## Which biaxial strain in the (001) plane gives LiAgCl2 (Pmn2_1) the mean nearest-neighbour distance we want?

I want the mean nearest-neighbour distance of LiAgCl2 (Pmn2_1) to come to 2.448 Å, within 0.001 Å, and I search for the biaxial strain in the (001) plane that achieves this with SevenNet-l3i5 calculations in SevenNet. Keep in mind that the calculations cover just -1, -0.5, 0, +0.5 and +1 %. Values in between were not computed.

At 0 %, the first result is 2.438 Å. The current result is too low. I use the fact that stretching a crystal usually moves its atoms apart to choose the side, and run +1 %. The result is 2.448 Å. This is within the tolerance of the target, so I stop here after two runs.